Among 11 crystals that contain indium, we look for a maximum zone-centre phonon frequency without LO shift of 218.7 cm⁻¹, within 8.0 cm⁻¹. One candidate at a time, PBEsol+D3 calculations in GPAW give the maximum zone-centre phonon frequency without LO shift.

The table below lists the mean nearest-neighbour distance of each candidate from earlier calculations.

```
candidate           mean nearest-neighbour distance (Å)
GaIn2P3 (I-4m2)                                    2.45
InAs (zinc blende)                                 2.62
InTe (P6_3/mmc)                                    2.78
InP (rock salt)                                    2.71
In2BiAs (P-4m2)                                    2.71
InAs (rock salt)                                   2.80
GaInSe2 (R3m)                                      2.54
GaInS2 (R3m)                                       2.42
GaInAsP (P3m1)                                     2.46
InTe (rock salt)                                   3.05
InSe (P6_3/mmc)                                    2.63
```

We choose candidates using a trend from earlier results for crystals that contain indium: where the mean nearest-neighbour distance is larger, the maximum zone-centre phonon frequency without LO shift is mostly lower. We begin with InAs (rock salt) and obtain a maximum zone-centre phonon frequency without LO shift of 130.4 cm⁻¹. This is too low, so we move to a crystal with a smaller mean nearest-neighbour distance: InAs (zinc blende), with 2.62 Å. It gives 214.6 cm⁻¹. The search therefore ends with this crystal as the one we are looking for.